### The thickness of a film with (311) faces at which Nb (bcc) reaches a set surface energy

At which thickness of a film with (311) faces does the surface energy of Nb (bcc) come to 2.67 J/m², within 0.01 J/m²? The search answers this with PBEsol calculations in GPAW. Calculations are available only at 4, 4.5, 5 and 5.5 Å.

Run 1 is at 5 Å and gives 2.72 J/m². The result is too high. A single run cannot show the direction. The next run is at 4 Å, and it gives 2.67 J/m². The result matches the target of 2.67 J/m² within the tolerance. No further run is needed.